Pressure needed for a chosen lattice parameter a in YAl2Si2 (P-3m1)

Question: at which pressure does the lattice parameter a of YAl2Si2 (P-3m1) reach 4.170 Å, within 0.006 Å? We answer this with SevenNet-0 calculations in SevenNet. The list of possible settings is fixed: 0, 2, 4, 6 and 8 GPa. Runs at other settings are not possible.

We start at 0 GPa. The result is 4.213 Å. The search stands at a value that is too high. It is known that pressure usually shortens the lattice parameters. Following that, the next setting is 4 GPa. It gives 4.152 Å.

A straight line through the last two runs reaches the target at about 2.8 GPa. The nearest available setting is 2 GPa, which gives 4.181 Å. 2 GPa and 4 GPa are neighbours among the available settings. Their results bracket the target of 4.170 Å. Neither result is close enough. The better of the two is 2 GPa, which gives 4.181 Å. On a straight line between them, the target would sit at about 2.8 GPa.